## The biaxial strain in the (001) plane at which Ta2Co (I4/mcm) reaches a given density

The runs below search for the biaxial strain in the (001) plane that gives Ta2Co (I4/mcm) a density of 14.903 g/cm³, allowing 0.020 g/cm³ either way. They were done with EAM in LAMMPS. Calculations exist at -2, -1, 0, +1 and +2 %. Settings in between were not run.

A first run is made at 0 %. It gives 14.807 g/cm³. At this point the value is too low. The search continues on the side given by the fact that stretching a crystal usually lowers its density, which leads to -1 % and a result of 14.907 g/cm³. The result is within the tolerance, so the search stops here.